Question: at which biaxial strain in the (001) plane does the density of FeF3 (ReO3 type) come to 3.31 g/cm³, within 0.01 g/cm³? I answer it with r2SCAN calculations in VASP. Runs are possible at -0.8, 0, +0.8 and +1.6 % only.

At 0 % the result is 3.26 g/cm³.

I need to correct a value that is too low. Given that stretching a crystal usually lowers its density, the setting to try is -0.8 %. It yields 3.31 g/cm³.

That is within the tolerance, so I stop here.